**Finding a wanted ionisation energy among films with (11-20) faces**

The question is which of 9 films with (11-20) faces has an ionisation energy of 5.606 eV, within 0.080 eV. I calculated the ionisation energy for one candidate at a time, with HSE06 in VASP. The geometries come from an earlier relaxation with r2SCAN. That is not the method behind the values here.

Earlier calculations give the band gap of each candidate. Here they are:

| candidate | crystal structure | film | band gap (eV) |
|---|---|---|---|
| MgTe(11-20) | wurtzite | 13.8 Å | 3.41 |
| KSn2AsBr2(11-20) | P-6m2 | 4.2 Å | 1.77 |
| Al2SbAs(11-20) | P3m1 | 8.4 Å | 2.00 |
| AlGeP(11-20) | P3m1 | 9.8 Å | 0.85 |
| HgCdTe2(11-20) | P3m1 | 9.2 Å | 1.82 |
| CaZrNi2Sb2(11-20) | R3m | 8.7 Å | 0.67 |
| ScAl3N4(11-20) | P3m1 | 8.0 Å | 3.57 |
| Al4SbAsP2(11-20) | R3m | 4.1 Å | 2.66 |
| SrAlSnH(11-20) | P3m1 | 8.9 Å | 0.79 |

Among films with (11-20) faces, a larger band gap mostly goes with a higher ionisation energy. That is what earlier results show. It guided my choice here.

AlGeP(11-20) came first. Its ionisation energy is 5.388 eV.

The value is too low. Next came KSn2AsBr2(11-20), with a larger band gap of 1.77 eV. That gives 4.830 eV.

KSn2AsBr2(11-20) took the result further from the target. That shows the band gap is only a rough guide. With the result too low, Al4SbAsP2(11-20) follows, having a larger band gap of 2.66 eV. It gives 6.108 eV.

Joining the last two results with a straight line, the target falls at a band gap of about 2.31 eV. Of the remaining crystals, Al2SbAs(11-20) is closest, at 2.00 eV. It gives 5.561 eV.

That settles it, after four runs in total.